**Screening crystals of four elements by longitudinal speed of sound**

I look among 15 crystals of four elements for one with a longitudinal speed of sound of 3.527 km/s within 0.200 km/s, calculating each candidate in turn with LDA in SIESTA. Earlier calculations provide the volume per atom for each candidate, as follows.

<table>
<tr><th>candidate</th><th>volume per atom (Å³)</th></tr>
<tr><td>AlIn2Sb2P (I-4m2)</td><td>29.12</td></tr>
<tr><td>InAgTeSe (I2_12_12_1)</td><td>29.32</td></tr>
<tr><td>Ba2TiSnO6 (Fm-3m)</td><td>13.05</td></tr>
<tr><td>MgZnPI (P3m1)</td><td>26.45</td></tr>
<tr><td>Ba2GaSbO6 (P4/mmm)</td><td>12.99</td></tr>
<tr><td>BaSrW2O8 (I-4)</td><td>14.86</td></tr>
<tr><td>Al2CuAsSe2 (I-4m2)</td><td>21.51</td></tr>
<tr><td>Mg4AsBr3Cl2 (P-62m)</td><td>25.29</td></tr>
<tr><td>BaSrTi2O6 (Fm-3m)</td><td>11.93</td></tr>
<tr><td>LiAgGeN2 (P-4m2)</td><td>11.70</td></tr>
<tr><td>MgCd2HgTe4 (I-4)</td><td>33.22</td></tr>
<tr><td>Y2GaInN4 (P2/m)</td><td>12.47</td></tr>
<tr><td>SiGeSn2O8 (I-4m2)</td><td>11.05</td></tr>
<tr><td>Sr2SiGeO6 (Fm-3m)</td><td>10.21</td></tr>
<tr><td>KMgHBr2 (Pmmm)</td><td>21.91</td></tr>
</table>

In earlier results for crystals of four elements, the longitudinal speed of sound mostly falls as the volume per atom rises, so a larger volume per atom points to a lower longitudinal speed of sound. I picked candidates on that basis.

My first calculation is for Sr2SiGeO6 and gives 8.206 km/s. That is too high, so I take a crystal with a larger volume per atom next: MgCd2HgTe4, with 33.22 Å³. It gives 3.238 km/s. From a straight line through the last two points, the target should lie at a volume per atom of about 31.88 Å³. Among the remaining crystals, InAgTeSe at 29.32 Å³ is closest. It gives 3.486 km/s. With this result, the search is complete. This is the crystal I was after.